Which of 10 crystals of the Cu3Au type has a transverse speed of sound of 3.0 km/s, within 0.1 km/s? To answer this, r2SCAN calculations in VASP 6.6.1 were run for one candidate at a time.

The table below records the volume per atom of each candidate, taken from earlier calculations.

| candidate | volume per atom (Å³) |
|---|---|
| Fe3Ge | 12.31 |
| Pd3Ru | 14.56 |
| CaTl3 | 28.14 |
| NbCd3 | 19.59 |
| TiAl3 | 15.45 |
| AlNi3 | 10.96 |
| Co3Ni | 10.70 |
| NiAu3 | 15.82 |
| MnNi3 | 11.20 |
| ZrIr3 | 15.53 |

The search drew on earlier results for crystals of the Cu3Au type, in which a larger volume per atom mostly coincided with a lower transverse speed of sound.

Candidate 1, MnNi3, gave a transverse speed of sound of 3.4 km/s.

Too high. A larger volume per atom was sought, and Fe3Ge, at 12.31 Å³, gave 3.0 km/s.

It matched 3.0 km/s within the tolerance, which identified it as the crystal looked for. The search took two runs.